Suppose we need the minimum direct gap of AlInCu2O4 (P-3m1) to be 3.465 eV, within 0.020 eV. We find the biaxial strain in the (10-10) plane that achieves this by calculating with HSEsol in the unnamed code at one setting after another. Keep in mind that a different method, PBEsol, was used to relax the crystal structures before these calculations were done. The calculations can only be run at the following settings: -2, -1, 0, +1 and +2 %.

We begin at -1 % and obtain 3.378 eV.
That is lower than we want. One run alone does not show which way the setting should change, so a second run follows at 0 %, giving 3.280 eV.
Drawing a straight line through the last two results, we expect the target near -1.9 %. We take the closest setting we can, -2 %, and get 3.465 eV.
This result meets the target within the tolerance, so we stopped the search at this point.